Using Quantum ESPRESSO and WC, the formation energy of 14 crystals that contain zirconium is calculated candidate by candidate until one reaches −0.968 eV/atom within 0.100 eV/atom.

For each candidate, the mean nearest-neighbour distance from earlier calculations is listed here.

\begin{tabular}{lrr}
\hline
candidate & structure & mean nearest-neighbour distance (Å) \\
\hline
ZrRh2Sn & Heusler & 2.80 \\
Zr2Ta2CN & P3m1 & 2.21 \\
Ba2ZrTiO6 & Fm-3m & 2.17 \\
ZrNb2 & cubic Laves & 2.91 \\
ZrFe2Sn & Heusler & 2.67 \\
BaSrZrTiO6 & F-43m & 2.15 \\
ZrWSi & P3m1 & 2.55 \\
ZrRuSi2 & P4/mmm & 2.75 \\
ZrTiC2 & P4/mmm & 2.25 \\
ZrTiN2 & P-6m2 & 2.18 \\
CaZr2PbO6 & Pmm2 & 2.11 \\
CaZrTiPbO6 & Pm & 2.01 \\
ZrWN & P3m1 & 2.16 \\
ZrC & rock salt & 2.34 \\
\hline
\end{tabular}

Here we rely on earlier results for crystals that contain zirconium, in which a larger mean nearest-neighbour distance mostly goes together with a higher formation energy. We begin with CaZrTiPbO6 and obtain −2.847 eV/atom. As the value falls short of the target, the next candidate should have a larger mean nearest-neighbour distance. This is ZrWSi, at 2.55 Å, which gives 0.021 eV/atom. Next, a linear estimate gives a mean nearest-neighbour distance of about 2.36 Å, and ZrC, with 2.34 Å, is the closest candidate left. It gives −0.954 eV/atom. Here we have found the crystal in question, and no further run is needed.